I search for the pressure that brings the band gap of Ba2LaSbO6 (C2/m) to 4.000 eV ± 0.020 eV, calculating with PBEsol in Quantum ESPRESSO. Runs are available at 0, 3, 6 and 12 GPa and at no other settings.

Starting at 12 GPa, I get 4.473 eV. My first run used the setting at one end of the range, and its result came out too high. That leaves only settings on one side, so I ran 6 GPa next, which gives 4.276 eV. From a straight line through the last two points, the target lies at roughly -2.4 GPa. I use 0 GPa and get 3.992 eV. This meets the target within the tolerance, which ends the search after three runs.